This search covers 13 point defects in crystals that contain arsenic, and the aim is a change in volume per atom of 1.0 % within 0.1 %. Candidates are calculated one by one with PET-OMat-S in UPET 0.3.1. Each candidate's distance to the site's neighbours, known from earlier calculations, appears in the following table.

| candidate | crystal structure | defect | mean distance to neighbours (Å) |
|---|---|---|---|
| In2AsP | R3m | Sn-doped, cell of 28 atoms | 2.63 |
| Al2GaSb2As | P3m1 | Te-doped, cell of 24 atoms | 2.76 |
| AlAs | wurtzite | Sn-doped, cell of 48 atoms | 2.65 |
| Ga2InAs3 | Cmc2_1 | Zn-doped, cell of 24 atoms | 2.48 |
| Ga6In2Sb3As5 | P3m1 | P-doped, cell of 48 atoms | 2.47 |
| Al2AsN | P3m1 | C-doped, cell of 36 atoms | 2.03 |
| CuAsS | Pnma | 25% P | 2.32 |
| Ga4In2Sb5As | Pm | Sn-doped, cell of 24 atoms | 2.84 |
| W2As3 | C2/m | 8.33% Si | 2.55 |
| Sr2AsF | P4/mmm | Te-doped, −3% biaxial strain in the (001) plane, cell of 32 atoms | 3.36 |
| Al3AsP2 | Imm2 | Zn-doped, cell of 30 atoms | 2.42 |
| Al2Ga2As3P | Pm | Fe-doped, cell of 32 atoms | 2.40 |
| Ca2AsCl | P3m1 | Cu-doped, +1.5% biaxial strain in the (0001) plane, cell of 36 atoms | 2.74 |

In earlier results for point defects in crystals that contain arsenic, the change in volume per atom is mostly larger where the distance to the site's neighbours is larger. This is used to choose the next candidate.

The first candidate is Zn-doped Al3AsP2, with a change in volume per atom of 0.2 %. With the result too low, Sn-doped AlAs is chosen for its larger distance to the site's neighbours of 2.65 Å. It yields 1.0 %. Here the search stops, since this crystal meets the target within the tolerance.